The question was at which pressure the elastic constant C13 of ZrCo2Si2 (I4/mmm) reached 198.80 GPa, within 3.00 GPa. We answered it with PBEsol calculations in VASP 6.6.1. We could run the calculations at 0, 5, 10, 15 and 20 GPa and at no other settings.

A first run at 0 GPa came out at 132.60 GPa. The first run had used the setting at one end of the range. Its result was too low. Only settings on one side were left. The next was 5 GPa. It gave 149.06 GPa.

Fitting a straight line to the last two points gave about 20.1 GPa. At 20 GPa, the nearest available setting, the value was 198.37 GPa. The result was close enough to the target of 198.80 GPa. The search ended after three runs.